Tuning the volume per atom of BaSrTi2O6 (Pmm2) by means of the strain along [100] under uniaxial stress

At what strain along [100] under uniaxial stress does the volume per atom of BaSrTi2O6 (Pmm2) reach 12.27 Å³, to within 0.01 Å³? This is answered with a series of PBEsol calculations in Quantum ESPRESSO. The workflow supports runs at the following settings only: 0, +0.75, +1.5 and +2.25 %.

At +0.75 %, the initial run yields 12.30 Å³. Because stretching a crystal usually gives it more volume and the current value is too high, the workflow selects 0 % as the next setting. It returns 12.27 Å³. The result is close enough to 12.27 Å³, and the search stops here after two runs.